We want to know at what biaxial strain in the (0001) plane the density of MgGaInO4 (R3m) comes to 5.498 g/cm³, give or take 0.009 g/cm³. To find out, we run PBEsol in VASP 6.6.1. You can pick from -1.6, -0.8, 0, +0.8 and +1.6 %, and no other settings are possible for the runs.

Starting at +1.6 %, we obtain 5.450 g/cm³. A value that is too low has to be corrected, and because stretching a crystal usually lowers its density, the correction means going to 0 %. That run gives 5.543 g/cm³.

Fitting a straight line to the last two points gives about +0.77 %. The closest setting we can use is +0.8 %, with a result of 5.497 g/cm³. This is within the tolerance of the target, so the search stops here.